At what biaxial strain in the (001) plane does the volume per atom of Li2VSe2 (Fmm2) reach 20.67 Å³, within 0.05 Å³? Calculations with PET-OMat-S in UPET are used to answer this. The available settings are limited to -2, -1, 0, +1 and +2 %.

We start at -2 %, which gives 20.10 Å³. So far the value is too low. The next setting, 0 %, is chosen on the side indicated by the fact that stretching a crystal usually gives it more volume, and it gives 20.65 Å³. With this result inside the tolerance, the search is complete after two runs.